The aim is to find the biaxial strain in the (010) plane that brings the volume per atom of Ga2AsP (Cm) to 22.2 Å³, within 0.1 Å³. Each run is a MACE-MPA-0 calculation in MACE. For reference, the available settings are 0, +1.2, +2.4 and +3.6 %, and no others.

The first run, at +1.2 %, gives 22.6 Å³.

So far the result is too high, and stretching a crystal usually gives it more volume. The search therefore continues with 0 %, and the value becomes 22.2 Å³. That is close enough to the target of 22.2 Å³, and the search stops here.